Aim of these runs: find the biaxial strain in the (0001) plane at which the density of Si6GePb2C7 (P3m1) comes to 5.45 g/cm³ within 0.02 g/cm³. Method: GFN1-xTB, program: tblite 0.8.0. I can only run the calculations at -3.6, -2.4, -1.2 and 0 %.

The first setting I try is 0 %. Result: 5.35 g/cm³. Stretching a crystal usually lowers its density. With the current value too low, that points me to −1.2 %, and the run there gives 5.46 g/cm³. Close enough to 5.45 g/cm³. I stop the search after two runs.